Search over biaxial strain in the (0001) plane for a target minimum direct gap in Y2Sc2Al3N7 (R-3m)

This search looks for the biaxial strain in the (0001) plane that brings the minimum direct gap of Y2Sc2Al3N7 (R-3m) to 1.39 eV within 0.01 eV. All runs use PBE in VASP 6.6.1. The available settings were limited to 0, +1.2, +2.4 and +3.6 %.

The search begins at 0 %, with a result of 1.30 eV. Starting at the edge of the range produced a result that was too low. The search therefore continues on the one remaining side with +1.2 %, for which the calculation gives 1.35 eV. Linear estimation from the last two runs gives about +2.2 %. At +2.4 %, the closest setting available, the result is 1.39 eV. That result lies close enough to 1.39 eV, so no further run is needed.